Calculations with PBE in VASP 6.6.1 were used to find the biaxial strain in the (001) plane that brought the density of Na2IrO3 (C2/m) to 7.10 g/cm³, within 0.03 g/cm³. Only the settings -4.5, -3, -1.5 and 0 % were available for runs.

Started at 0 %. Result: 6.74 g/cm³. The value so far was too low. Since stretching a crystal usually lowers its density, the next run used −3 %, on the side this pointed to, and gave 7.01 g/cm³. Fitting a straight line to the last two runs gave about −4.0 %. The closest setting on hand, −4.5 %, was run next and gave 7.15 g/cm³. No setting met the target of 7.10 g/cm³. The neighbouring settings −4.5 % and −3 % bracketed it, but neither result was within the tolerance. The closest was −4.5 %, with 7.15 g/cm³. A straight line between the two results reached the target at about −4.0 %.